At which strain along [001] under uniaxial stress does the uniaxial stress of Ti3NbSi2Ge2 (Pmmm) come to 2.3 GPa, within 0.2 GPa? I answered this with PBEsol calculations in CP2K 2026.2. The settings are limited to -2, -1, +1 and +2 %, so any run has to use one of them.

I started at +1 %, which gave 1.2 GPa. At this point the result was too low. It is known that more stretching needs more tensile stress, and that told me which side to search on. The next setting was +2 %, with a result of 2.4 GPa. Since this lies within the tolerance, no further runs were needed. The search took two runs in total.